A search among crystals that contain tellurium for a prescribed band gap

Objective: one of 10 crystals that contain tellurium with a band gap of 2.860 eV, to within 0.060 eV. Method: DD-r2SCANH in VASP, one candidate per run. All structures had been relaxed with HSE06+D3 prior to these calculations. Known values of mean atomic mass for all candidates are as follows.

```
candidate            mean atomic mass (u)
Bi2TeSe2 (R-3m)                     140.7
Mg2In2Te2S3 (P-3m1)                  70.0
Mg2Al2Te2S3 (P-3m1)                  50.4
Bi2Te2Se (R-3m)                     150.4
Te2C (rutile)                        89.1
TeH5C5N3 (P-1)                       16.8
Mg2Ga2Te2S3 (P-3m1)                  59.9
Te2C (P4_2/mnm)                      89.1
Te2C (Pa-3)                          89.1
Te2C (Pnma)                          89.1
```

Candidates are ordered using a trend found earlier for crystals that contain tellurium, in which a higher mean atomic mass mostly goes with a smaller band gap.

The first calculation, for Bi2TeSe2, yields 1.296 eV.

The last value lies below the target. Moving to a lower mean atomic mass, Mg2Ga2Te2S3 (59.9 u) is calculated, and 2.363 eV is obtained.

Assuming a straight line through the last two results, the target lies at a mean atomic mass of about 22.3 u. TeH5C5N3 (16.8 u) is closest and yields 2.894 eV.

This crystal is therefore identified as the one sought, and no further candidates are examined.